For ZrHf2Se4S2 (single layer), the biaxial strain in its plane is sought at which the ionisation energy equals 5.80 eV to within 0.02 eV. The runs are done with PBE in the unnamed code. Runs are available only at -2, -1, 0, +1 and +2 %.

Starting at −2 % gives a value of 5.52 eV. The starting setting lay at the limit of the range, and its value was below the target. All remaining candidates lay on one side of it. 0 % was tried next and gave 5.72 eV.

By a straight line through the two latest values, the target lies at about +0.8 %. At +1 %, the nearest setting, the result is 5.81 eV. The target of 5.80 eV is met within the tolerance, and the search is complete.